Calculations in Quantum ESPRESSO with PBEsol are used here. They should find the biaxial strain in the (11-20) plane at which ZnSiN2 (R-3m) reaches a bulk modulus of 233.4 GPa, within 4.0 GPa. Only a limited set of settings is available. It consists of -2, -1, 0, +1 and +2 %.

At 0 %, the first run gives 252.8 GPa. Too high, then. With one run, the direction is not yet clear. We try -1 % next and get 271.0 GPa. Draw a straight line through the last two results. It hits the target at about +1.1 %. We run the nearest setting, +1 %, and get 234.7 GPa. It meets the tolerance. In total the search took three runs.